We want to find the biaxial strain in the (0001) plane at which Zr2Ti3N5 (R-3m) has a density of 6.076 g/cm³, to within 0.020 g/cm³, using MACE-MPA-0 in MACE 0.3.16. Only the settings -3, -1.5, 0, +1.5 and +3 % are available for runs, so the search is limited to these.

Starting from 0 %, the result is 6.191 g/cm³.
Our current value is too high. Physics points the way here: stretching a crystal usually lowers its density. Following that, we moved to +3 % and obtained 5.985 g/cm³.
Drawing a straight line through the last two results puts the target near +1.7 %, so we run at +1.5 %, the closest setting available, and get 6.088 g/cm³.
That is close enough to the target of 6.076 g/cm³, and no further runs are needed.

Taken together, the calculations above make up the following sequence of runs.

```
strain (%)  density (g/cm³)
0                     6.191
3                     5.985
1.5                   6.088
```